**Selection by substitution energy among point defects in crystals that contain aluminium**

Among 13 point defects in crystals that contain aluminium, the one with a substitution energy of 1.99 eV, within 0.30 eV, is sought. Candidates are calculated one after another with PBE, using the unnamed code. Values of distance to the site's neighbours from earlier calculations are available for all candidates and are given below.

```
candidate,crystal structure,defect,mean distance to neighbours (Å)
AlGaIn5N7,R3m,"C-doped, cell of 42 atoms",2.166
Al2Ga2AsPN2,P2,"Sb-doped, cell of 32 atoms",2.547
Al3AsP2,P3m1,"Se-doped, cell of 48 atoms",2.552
AlIn,P4/mmm,"Zn-doped, cell of 32 atoms",3.041
Al2GaP3,Cm,"Ge-doped, cell of 24 atoms",2.436
Al2NiRu,Heusler,"Pt-doped, cell of 32 atoms",2.611
HfNbAl6,C2/m,"Fe-doped, cell of 24 atoms",2.820
AlGa4In3P8,Pm,"Zn-doped, cell of 32 atoms",2.397
TiTaAl4,Amm2,"Ga-doped, cell of 36 atoms",2.855
AlN,zinc blende,"Si-doped, cell of 54 atoms",2.233
Y2AlSi2,Immm,"Zn-doped, cell of 35 atoms",2.545
Al2GaInO6,Cm,"Hg-doped, cell of 30 atoms",2.311
HfAl2,P6_3/mmc,"Sc-doped, cell of 36 atoms",3.140
```

In selecting candidates, use was made of the observation that point defects in crystals that contain aluminium with a larger distance to the site's neighbours mostly have a lower substitution energy, according to earlier results.

For the first candidate, Zn-doped AlIn, the substitution energy comes out as 0.21 eV. To raise the result, a candidate with a smaller distance to the site's neighbours is selected: Ga-doped TiTaAl4 (2.855 Å), giving 0.14 eV. For Ga-doped TiTaAl4, the value departs from the target against the expected trend. This shows that other factors besides the distance to the site's neighbours play a part. The search continues. Since the result is too low, Pt-doped Al2NiRu is chosen next for its smaller distance to the site's neighbours of 2.611 Å. Its calculated value is -0.77 eV. Contrary to the rule of thumb, Pt-doped Al2NiRu gives a value further from the target. The distance to the site's neighbours is therefore not the sole factor, and the search goes on. To raise the result, a candidate with a smaller distance to the site's neighbours is selected: Hg-doped Al2GaInO6 (2.311 Å), giving 7.84 eV. A linear estimate from the last two results places the target near a distance to the site's neighbours of 2.515 Å. The closest remaining candidate is Zn-doped Y2AlSi2 (2.545 Å), which gives 1.03 eV. The result lies below the target, so Ge-doped Al2GaP3, whose distance to the site's neighbours is smaller at 2.436 Å, is calculated next. It yields 1.80 eV. As the result lies within the tolerance, the search ended with this crystal.